# Finding the pressure at which ScAgSe2 (P-3m1) reaches a target band gap

Find the pressure at which ScAgSe2 (P-3m1) has a band gap of 1.917 eV, within 0.008 eV. The runs use PBE0 in VASP 6.6.1. All crystal structures had first been relaxed with PBEsol. The search is restricted to 0, 1, 2 and 3 GPa, since no other settings can be run.

Start at 0 GPa: the result is 2.014 eV. Result of the first run: too high, at the end of the range. Hence the search continues on the one remaining side, with 1 GPa, which gives 1.916 eV. This matches 1.917 eV within the tolerance, which ends the search. By interpolating between runs, the value 1.917 eV itself falls at about 0.99 GPa.